# The band gap across crystals that contain oxygen: locating a target value

Objective: one of 12 crystals that contain oxygen with a band gap of 2.785 eV, to within 0.100 eV. Method: HSE06@PBE in GPAW, one candidate per run. Crystal structures were relaxed beforehand with PBE.

For guidance, the already known mean atomic mass of the candidates is tabulated below.

| candidate | structure | mean atomic mass (u) |
|---|---|---|
| In2O3 | P6/mmm | 56 |
| HgSO4 | Pmn2_1 | 49 |
| Zn2SnO4 | Pbam | 45 |
| SrHfAl2O6 | P-3m1 | 42 |
| ZnO | P6_422 | 41 |
| ZnSnO3 | Pnma | 46 |
| RbNaH2O2 | Pm | 24 |
| CsClO4 | F-43m | 39 |
| MgZn5O6 | P31m | 37 |
| Sr2SnO4 | I4/mmm | 51 |
| K2TaSbO6 | P4/mmm | 48 |
| SiGe2SnO8 | P3 | 35 |

For crystals that contain oxygen, a smaller band gap is mostly found together with a higher mean atomic mass, according to earlier results. Candidates are chosen accordingly. Starting with SiGe2SnO8, the band gap is 4.773 eV. The next candidate, ZnSnO3, has a higher mean atomic mass of 46 u, chosen because the last result was too high. Its result is 2.628 eV. Assuming a straight line through the last two results, the target lies at a mean atomic mass of about 45 u. Zn2SnO4 (45 u) is closest and yields 2.736 eV. The crystal therefore matches the target of 2.785 eV within tolerance, after three runs.